Tuning the band gap of BSb (single layer) by biaxial strain in its plane

At what biaxial strain in its plane does BSb (single layer) attain a band gap of 0.354 eV, to within 0.005 eV? Calculations with PBE in Quantum ESPRESSO are used to answer this. Within this study, a crystal can be evaluated at 0, +1.2, +2.4 and +3.6 % only.

The search begins at 0 %, where the result is 0.321 eV. The initial calculation was made at an extreme setting and produced a value below the target. This leaves only settings on one side, and the search proceeds to +2.4 %, for which the result is 0.385 eV. The last two results, joined by a straight line, point to about +1.2 %. Calculation at the nearest available setting, +1.2 %, returns 0.354 eV. This is within the tolerance around the target, and no further runs are needed. The search required three runs in total.